In this part I wanted to find out at which strain along [100] under uniaxial stress the volume per atom of Mg3Al2N4 (C2/c) reaches 10.735 Å³, within 0.010 Å³. To answer this I ran calculations with PBEsol in VASP 6.6.1. I could only run the calculations at -1.2, 0, +1.2 and +2.4 %.

I started at 0 % and got 10.801 Å³.

Because stretching a crystal usually gives it more volume, and my value was too high, I tried -1.2 % next and obtained 10.740 Å³.

The run at -1.2 % gave 10.740 Å³, which is close enough to 10.735 Å³. In total I needed two runs.